### Worked solution: matching the band gap of Si (diamond) by choice of shear strain between [001] and [110]

Problem: at which shear strain between [001] and [110] does the band gap of Si (diamond) reach 1.706 eV, within 0.020 eV? I answer this with PBEsol0 calculations in PySCF 2.15.1. Before these calculations, I relaxed the crystal structures with PBEsol. The settings available to me are 0, +1.5, +3 and +4.5 %, and nothing in between.

At 0 % I obtain 1.899 eV.

Starting from the extreme setting gave a value that is too high, so I move inward to +3 %. The result is 1.701 eV.

This is within the tolerance, so the search ends here after two runs.